At which share of Si replaced by Sn does SiGe (zinc blende) have a shear modulus of 26.8 GPa, within 0.8 GPa? To find out, we run GFN1-xTB calculations in tblite at several settings. Here the available settings are 0, 25, 50 and 75 %, and results exist for no others.

Starting at 25 %, the result is 32.2 GPa.
Since the result is too high and a single point gives no direction, a second run at 75 % is needed. It yields 24.2 GPa.
A linear estimate based on the last two runs gives about 59 %. The nearest possible setting, 50 %, yields 27.3 GPa.
This is within the tolerance, so the search ends here after three runs.